Calculations with r2SCAN in the unnamed code are used to determine the strain along [100] under uniaxial stress at which the volume per atom of Cd3BN3 (P4/mmm) equals 13.53 Å³, within 0.01 Å³. Calculations are available only at the following settings: -1, 0, +1 and +2 %.

Starting at −1 %, the calculation returns 13.37 Å³. It is known that stretching a crystal usually gives it more volume. As the value was too low, the search moved to +1 %, and the result was 13.48 Å³.

A straight line through the last two runs reaches the target at about +1.9 %. The nearest available setting is +2 %, which gives 13.53 Å³. This lies within the tolerance of the target value, and the search ends here.

For reference, the runs are tabulated below in the order in which they were made.

```json
[
  {"strain (%)": -1, "volume per atom (Å³)": 13.37},
  {"strain (%)": 1, "volume per atom (Å³)": 13.48},
  {"strain (%)": 2, "volume per atom (Å³)": 13.53}
]
```